**NaHO (P2_1/m): strain along [001] under uniaxial stress for a specified minimum direct gap**

This search finds the strain along [001] under uniaxial stress for which NaHO (P2_1/m) reaches a minimum direct gap of 2.630 eV, with a tolerance of 0.005 eV. Runs use LDA in SIESTA 5.4.2. The calculations used structures previously relaxed with PBE. Runs are possible only at -1.6, -0.8, 0, +0.8 and +1.6 %.

At +1.6 %, the result is 2.554 eV. The opening run at the end of the available range fell short of the target. With one side excluded, +0.8 % is tried next. It gives 2.579 eV. A straight-line estimate gives about -0.83 %. The nearest setting, -0.8 %, yields 2.631 eV. With this result inside the tolerance, the search ends. It took three runs.